There are 10 crystals that contain oxygen to choose from. We want one with a mean nearest-neighbour distance of 1.73 Å, give or take 0.01 Å. We calculate one candidate at a time with PBEsol in Quantum ESPRESSO.

The mean atomic mass of each candidate is already known. It is listed below.

```
candidate          mean atomic mass (u)
CsRb3As4O8 (Pm)                   51.06
CaCuO2 (Cmcm)                     33.91
Ta2Mn2O7 (Fd-3m)                  53.07
BNO2 (Pmm2)                       14.20
Zr3Nb2O10 (C2/m)                  41.30
LiNb2O4 (spinel)                  36.68
Zn2GeO4 (spinel)                  38.20
Sc2SnO5 (Cmcm)                    36.08
Cs2CdSe2O6 (R-3m)                 57.47
Zn2SiO4 (I-42d)                   31.83
```

Earlier results for crystals that contain oxygen show a trend. Those with a higher mean atomic mass mostly have a larger mean nearest-neighbour distance. I used this to choose the next candidate.

1. Our first candidate is Zn2GeO4, with a calculated mean nearest-neighbour distance of 1.88 Å.
2. This is too high. So we pick a crystal with a lower mean atomic mass: Zn2SiO4, with 31.83 u. It gives 1.73 Å.

That matches the target of 1.73 Å within the tolerance. The search ends with this crystal.